# Candidates with a given maximum atomic spin moment from crystals that contain platinum

Using PBE in the unnamed plane-wave code, the maximum atomic spin moment is calculated candidate by candidate until one of the 15 crystals that contain platinum comes within 0.1 μB of 3.1 μB.

Each candidate's mean nearest-neighbour distance comes from earlier calculations and is shown in the following table.

| candidate | structure | mean nearest-neighbour distance (Å) |
|---|---|---|
| Hf2Co3Pt3B2 | P4mm | 2.18 |
| Rb4CrPtF12 | R-3m | 2.17 |
| FeNi8Pt7 | Fmmm | 2.61 |
| GdMgHgPt | F-43m | 3.03 |
| FeCo3Ni3Pt | P-4m2 | 2.51 |
| Fe3NiPt | P2/m | 2.52 |
| Fe2Co2Au3Pt | P4mm | 2.59 |
| CoPdPtRu | Pmmm | 2.69 |
| VCrCd2Pt2 | Cm | 2.66 |
| Mn2Fe2Ni5Pt | P4mm | 2.53 |
| Fe7Co5NiPt | Amm2 | 2.46 |
| Ni2Pt | I4/mmm | 2.53 |
| NiPtF6 | R-3 | 1.98 |
| Mn2Fe4CoPt | P4/mmm | 2.48 |
| MnFeCo2Ni2Pt2 | P4mm | 2.52 |

Guided by earlier results for crystals that contain platinum, the search assumes that a larger mean nearest-neighbour distance mostly means a larger maximum atomic spin moment.

The first candidate is VCrCd2Pt2, and its maximum atomic spin moment comes out as 3.4 μB. That is too high, so a crystal with a smaller mean nearest-neighbour distance comes next: FeNi8Pt7, with 2.61 Å. It gives 3.1 μB. With this result, the search has found its crystal.